## Searching crystals of three elements for a target formation energy

To find a crystal with a formation energy of -0.95 eV/atom (tolerance 0.09 eV/atom) among 8 crystals of three elements, we calculated candidates individually with PBE in ABINIT. The mean nearest-neighbour distance of each candidate, known from earlier calculations, is listed in the following table.

| candidate | mean nearest-neighbour distance (Å) |
|---|---|
| MnPtSn (half-Heusler) | 2.6993 |
| Ti2ZnN2 (P4mm) | 1.9943 |
| GaCuS2 (R3m) | 2.3368 |
| Ti5SiN8 (R-3m) | 1.9548 |
| TaNbN2 (P4/mmm) | 2.2062 |
| MgSiO3 (R-3) | 1.8285 |
| BaRh2B2 (I4/mmm) | 2.3826 |
| ZrTiO4 (P-4m2) | 1.9873 |

In earlier results for crystals of three elements, those with a larger mean nearest-neighbour distance were mostly found to have a higher formation energy, and the candidates were selected accordingly.

The first candidate, GaCuS2, gives a formation energy of -0.41 eV/atom. Being too high, the value calls for a smaller mean nearest-neighbour distance. For TaNbN2, with 2.2062 Å, the result is -0.92 eV/atom. With this result within the tolerance, the crystal meets the target of -0.95 eV/atom, and no further candidates were examined.